At which thickness of a film with (110) faces does the electron affinity of GaP (zinc blende) come to 4.076 eV, to within 0.010 eV? Calculations with PBE in Quantum ESPRESSO are used to answer this. Calculations are available only at the following settings: 3.9, 7.8, 11.7 and 15.6 Å.

The initial setting is 15.6 Å, and the corresponding result is 4.131 eV. At the extreme setting used first, the value was too high. This leaves only the settings on one side to be tried. The run at 11.7 Å gives 4.118 eV.

The change went the right way but fell short of the target. The setting is therefore moved further, to 7.8 Å, where the result is 4.082 eV. The deviation from the target is within the tolerance, and the search stops here.